Calculations with PBEsol in GPAW, one candidate at a time, look for a volume per atom of 17.24 Å³ within 0.40 Å³ among 10 crystals of three elements.

Known mean atomic mass of each candidate:

```
candidate          mean atomic mass (u)
NiAg5Sn2 (Pmm2)                   104.4
GaAuTe2 (I4/mcm)                  130.5
AgSnF6 (P-1)                       42.6
LuAuO2 (P6_3/mmc)                 101.0
ScTaP2 (P-3m1)                     72.0
AlMoC (P31m)                       45.0
RuMoGe (P-6m2)                     89.9
Bi2AsTe3 (P-3m1)                  145.9
IrMoGe2 (P2_1)                    108.4
NbPdGe (P4/nmm)                    90.7
```

Among crystals of three elements, those with a higher mean atomic mass have mostly had a larger volume per atom in earlier results, which guides the search. Candidate 1 is NbPdGe, with a volume per atom of 16.33 Å³. Below the target, so a higher mean atomic mass is tried next. NiAg5Sn2, at 104.4 u, gives 17.16 Å³. This crystal is the one looked for, and the search ends here.